Search of films that contain molybdenum for a crystal of given surface energy

This brief looks among 11 films that contain molybdenum for one with a surface energy of 3.28 J/m², with a tolerance of 0.08 J/m². Runs use PBEsol in VASP, one candidate at a time. Known mean nearest-neighbour distances from earlier calculations, one per candidate:

```
candidate,crystal structure,film,mean nearest-neighbour distance (Å)
HfMoN2(11-20),P-6m2,9.0 Å,2.04
TaMoC2(11-20),P-6m2,7.4 Å,2.10
TiMoN2O2(001),C2/m,12.6 Å,1.84
Ta2Nb2Mo2C3(001),C2/m,14.0 Å,2.13
NbWMo(010),Fmm2,4.5 Å,2.60
NaMoO2(11-20),R-3m,7.1 Å,2.11
WMo3(110),P4/mmm,8.9 Å,2.65
NbW2MoSi8(010),Cmmm,11.9 Å,2.55
Mo2N(10-11),R-3m,7.4 Å,2.08
MoO2(001),P4_2/mnm,7.9 Å,1.90
Ti2Mo2CN(100),I-4m2,4.2 Å,2.02
```

Among films that contain molybdenum, a larger mean nearest-neighbour distance has mostly gone with a higher surface energy in earlier results. This guides which candidate I try next.

My first run is for HfMoN2(11-20). The surface energy is 1.51 J/m². That is too low, so I turn to a crystal with a larger mean nearest-neighbour distance: WMo3(110), at 2.65 Å. It gives 3.21 J/m². This is the crystal I was looking for, so the search ends here.